Among 9 crystals that contain iron, one with a net spin moment per atom of 1.91 μB, to within 0.06 μB, is sought. Each candidate is calculated in turn with optB86b-vdW in VASP. All calculations use crystal structures relaxed previously with PBEsol. The table lists the density of states near the Fermi level of each candidate from earlier calculations.

| candidate | structure | DOS within 0.2 eV of the Fermi level (states/eV per atom) |
|---|---|---|
| FeCo3 | R-3m | 1.152 |
| FeSb2 | I4/mcm | 0.851 |
| AlFeNi3Pd3 | P-4m2 | 0.766 |
| Fe3Co2Pd | P-3m1 | 1.081 |
| Fe3Ge | P6_3/mmc | 0.704 |
| MnFeCo2Ni4 | Pmm2 | 0.987 |
| Fe4Co3Rh | P4/mmm | 0.873 |
| MnFePt6 | P4/mmm | 0.872 |
| MnFe5Co2NiPt | Pm | 1.023 |

For crystals that contain iron, earlier results link the density of states near the Fermi level to the net spin moment per atom: where the density of states near the Fermi level is higher, the net spin moment per atom is mostly larger. The choice of candidates follows this. For Fe3Co2Pd, the first candidate, the net spin moment per atom comes out as 2.00 μB. The target lies below this value, so MnFe5Co2NiPt, at a lower density of states near the Fermi level of 1.023 states/eV per atom, is calculated next: 1.93 μB. This crystal satisfies the target, and no further candidates are needed.